# NaLiICl (R3m): setting the mean nearest-neighbour distance by means of pressure

The aim is to find the pressure at which the mean nearest-neighbour distance of NaLiICl (R3m) reaches 2.855 Å, within 0.004 Å. This is determined by calculations with PBE in VASP 6.6.1. Calculations are available only at the following settings: 0, 0.5, 1 and 2 GPa.

A first calculation is carried out at 0.5 GPa. It gives 2.830 Å. With the value too low, the relation that pressure usually brings the atoms closer together determines the side on which to continue. The run at 0 GPa returns 2.854 Å. This is sufficiently close to 2.855 Å, and the search concludes at this point.